# Screening point defects in crystals that contain nitrogen for a target substitution energy

Among 10 point defects in crystals that contain nitrogen, one with a substitution energy of 4.81 eV, within 0.30 eV, is sought. The substitution energy is obtained with r2SCAN in the unnamed code, one candidate per run.

The following values of the change in volume per atom come from earlier calculations on the candidates.

\begin{tabular}{lrrr}
\hline
candidate & crystal structure & defect & change in volume (\%) \\
\hline
AlN & zinc blende & Zn-doped, cell of 54 atoms & 0.6 \\
NbN & NiAs type & In-doped, cell of 36 atoms & 1.1 \\
Zr4HfN4 & I4/m & Ta-doped, cell of 36 atoms & -0.8 \\
MoN & P6\_3/mmc & Zn-doped, cell of 32 atoms & 0.1 \\
Hf2TiN3 & P2\_1/m & O-doped, cell of 24 atoms & 0.2 \\
HfN & NiAs type & O-doped, cell of 48 atoms & 0.0 \\
VMoN2 & P-6m2 & Sb-doped, cell of 36 atoms & 3.5 \\
TiN & rock salt & Lu-doped, cell of 32 atoms & 2.3 \\
ZrN & rock salt & Sb-doped, cell of 32 atoms & 1.4 \\
Ga2In2AsN3 & R3m & Pb-doped, cell of 32 atoms & 1.5 \\
\hline
\end{tabular}

For point defects in crystals that contain nitrogen, earlier results link a larger change in volume per atom with a higher substitution energy in most cases. Candidates are picked on that basis. Starting with Sb-doped ZrN, the result is 7.26 eV. Since the value is above the target, a crystal with a smaller change in volume per atom is chosen next. This is Zn-doped AlN (0.6 %), which gives 4.79 eV. With this result the target of 4.81 eV is met, and the search stops after two runs.